**A screen of crystals of space group P3m1 by maximum zone-centre phonon frequency without LO shift**

The target is a maximum zone-centre phonon frequency without LO shift of 284 cm⁻¹, within 7 cm⁻¹. There are 11 crystals of space group P3m1 to choose from. Candidates are calculated one by one, using PBE+D3(BJ) in VASP.

Earlier calculations give the bulk modulus of each candidate. The table lists them.

| candidate | bulk modulus (GPa) |
|---|---|
| CdSiS3 | 43 |
| Ga4TeSeS2 | 32 |
| Hf3Se5S | 38 |
| ScInSe3 | 37 |
| ZrAsBr | 31 |
| W2SeS3 | 64 |
| Pb2I3Br | 14 |
| Ga2TeSe | 29 |
| Re2SeS3 | 50 |
| ZnHgS2 | 63 |
| TiSnSe4 | 35 |

Among crystals of space group P3m1, a higher bulk modulus mostly goes with a higher maximum zone-centre phonon frequency without LO shift. Earlier results show this. We use it to pick the next candidate. The first calculation is for CdSiS3. It gives a maximum zone-centre phonon frequency without LO shift of 478 cm⁻¹. Too high. The next candidate needs a lower bulk modulus. That is Pb2I3Br, at 14 GPa. Its result is 130 cm⁻¹. A linear estimate points to a bulk modulus of roughly 27 GPa. Of the remaining crystals, Ga2TeSe is closest, with 29 GPa. The calculation gives 287 cm⁻¹. The value lies within the tolerance. The crystal we wanted has been found.